The task is to find the biaxial strain in the (001) plane at which the minimum direct gap of W2Se3S (P2/m) reaches 1.545 eV, within 0.010 eV. Calculations with HSE06@PBE in GPAW answer it. Relaxation of the structures was done first, with PBE+D3(BJ). Only -1, 0, +1 and +2 % can be used. Other settings are not available for runs.

A first calculation at 0 % gives 1.605 eV. That is too high. The direction is not yet known. A second run goes at +1 %. It gives 1.668 eV.

The last two runs define a straight line. It meets the target near -1.0 %. The run is made at -1 %, the nearest setting, and gives 1.538 eV. This is within the tolerance. The search ends.

The following table gathers every run from the text. Each appears in the order it was made.

| strain (%) | minimum direct gap (eV) |
|---|---|
| 0 | 1.605 |
| 1 | 1.668 |
| -1 | 1.538 |